Our aim is to tune the biaxial strain in the (001) plane until the density of PbTe (rock salt) equals 8.01 g/cm³ within 0.03 g/cm³, with every step computed using SevenNet-0 in SevenNet. The calculations, however, can only be carried out at -2, -1, 0, +1 and +2 %, and at no other settings.

We begin at +2 %, where the calculation yields 7.57 g/cm³. The result up to this point is too low. It is known that stretching a crystal usually lowers its density, so the setting has to be shifted accordingly, and with +1 % the calculation gives 7.71 g/cm³.

A straight line through the last two runs reaches the target at about -1.1 %. The nearest available setting is -1 %, and there the result is 8.00 g/cm³. This meets the target of 8.01 g/cm³ within the tolerance, and so the search is finished.